Finding the biaxial strain in the (0001) plane at which Li8VO6 (R-3) reaches a target strain normal to the plane

In this protocol the biaxial strain in the (0001) plane is varied until the strain normal to the plane of Li8VO6 (R-3), calculated with PBE in VASP, matches −0.895 % within 0.100 %. Within the present set of calculations, the setting can take only the values -2, -1, +1 and +2 %, and values in between are not accessible.

The first run, at +1 %, gives −0.638 %.

As the current result is too high and a crystal that is stretched in a plane usually gets thinner across it, the search continues on the side this indicates, with +2 %. That run gives −1.262 %. The target of −0.895 % is bracketed by the results for +1 % and +2 %, two neighbouring settings, but both remain outside the tolerance. Of the two, +1 % comes closest with −0.638 %. Linear interpolation suggests that the target would be met at about +1.4 %.